The question is at which pressure the density of Ni3B (Pnma) comes to 8.631 g/cm³, within 0.020 g/cm³. It is settled by PBEsol calculations run in Quantum ESPRESSO. Runs are possible only at 0, 3, 6 and 12 GPa.

First run at 0 GPa gives 8.536 g/cm³.
Next run: 3 GPa, chosen because the value is too low and pressure raises the density. It gives 8.632 g/cm³.
This is within the tolerance, so the search ends.